## The formation energy of crystals of space group Pmmm: a search for a target value

Our question: which of 13 crystals of space group Pmmm has a formation energy of -1.761 eV/atom, within 0.100 eV/atom? We calculate the formation energy for one candidate at a time, with r2SCAN in the unnamed plane-wave code. Each candidate's mean nearest-neighbour distance is known from earlier calculations. The table lists them.

```
candidate   mean nearest-neighbour distance (Å)
ZrHfTi2Si4                                 2.69
Al6Cu5Ir                                   2.55
NiPtW2                                     2.61
NbV3Si4                                    2.52
BaSrCuO3                                   2.17
BaSrHfTiO6                                 2.16
Zn2NiPd                                    2.54
ZrHfTa2O8                                  2.05
Hf3VN4                                     2.22
RhIrWMo                                    2.75
MnInNiRh                                   2.68
HfWSiC                                     2.40
TiAl2NiCu4                                 2.57
```

For crystals of space group Pmmm, past results show a trend. When the mean nearest-neighbour distance is larger, the formation energy is mostly higher as well. We let this guide the search. We begin with Zn2NiPd. Its calculated formation energy is -0.403 eV/atom. Since the value exceeds the target, the next candidate should have a smaller mean nearest-neighbour distance. This is Hf3VN4, at 2.22 Å, which yields -1.746 eV/atom. That does it. Hf3VN4 gives -1.746 eV/atom and meets the target of -1.761 eV/atom, after two runs.